The task was to identify which of 11 crystals of three elements has a mean nearest-neighbour distance of 1.94 Å within 0.03 Å. The mean nearest-neighbour distance was computed successively for individual candidates with PBE in CP2K 2026.2. The mean atomic mass of each candidate is already known and is listed below.

```
candidate	mean atomic mass (u)
K4SnO4 (P-1)	37.7
Nb3CN2 (P6_322)	53.1
LiPtF6 (R-3)	39.5
Co2NiSi6 (Cmcm)	38.3
SrAu2As2 (P4/nmm)	126.3
SiGeO4 (P2_12_12)	27.5
PdPtTe2 (Pmmm)	139.2
ZrSiC2 (P6_3mc)	35.8
CrReS6 (P4/m)	53.8
NbBiO4 (P-4m2)	61.0
HfTa3O8 (Immm)	70.8
```

Earlier results for crystals of three elements show that those with a higher mean atomic mass mostly have a larger mean nearest-neighbour distance. This trend was used to guide the choice among the candidates.

The calculation for PdPtTe2, taken first, gives 2.65 Å.

Since the result is too high, Nb3CN2, whose mean atomic mass is lower at 53.1 u, was calculated next, giving 2.23 Å.

With the value above the target, the search moved to SiGeO4, a crystal with a lower mean atomic mass (27.5 u), which gives 1.82 Å.

Fitting a straight line to the last two points, the target corresponds to a mean atomic mass near 35.0 u. ZrSiC2, at 35.8 u, is the nearest candidate left and yields 1.96 Å.

This crystal thus satisfies the target of 1.94 Å within the tolerance and is the one sought.